For LuTaO4 (P-4m2) we are looking for the pressure that gives a lattice parameter c of 5.229 Å, with a tolerance of 0.008 Å. The calculations use PBEsol in GPAW. The list of possible settings is short: 0, 5, 10 and 15 GPa. Nothing outside that list can be run.

We begin at 10 GPa, which gives 5.175 Å.

The value so far is too low. We know that pressure usually shortens the lattice parameters, so the next setting should be on the side this points to. That is 0 GPa, and it gives 5.294 Å.

A straight line through the last two runs reaches the target at about 5.5 GPa. The nearest setting we can use is 5 GPa, and it gives 5.229 Å.

That is within the tolerance, and the search stops after three runs.